**Finding the biaxial strain in the (0001) plane that gives La2MgSiO6 (R-3) a target volume per atom**

Using PBEsol in VASP 6.6.1, we looked for the biaxial strain in the (0001) plane at which the volume per atom of La2MgSiO6 (R-3) equals 10.51 Å³ to within 0.04 Å³. Only the settings -3.6, -2.4, -1.2 and 0 % are available for runs, so the search is limited to these.

The search begins at 0 %, where the value is 10.94 Å³. Our current value is too high. Physics points the way here: stretching a crystal usually gives it more volume. Following that, we moved to -2.4 % and obtained 10.58 Å³. Since the last run approached the target without reaching it, we move on to -3.6 % and obtain 10.40 Å³. The target of 10.51 Å³ lies between the results for -3.6 % and -2.4 %, two neighbouring settings, and neither is close enough to count. The search therefore ends with -2.4 % as the closest setting, at 10.58 Å³. Linear interpolation between the two results suggests the target would be reached at about -2.9 %.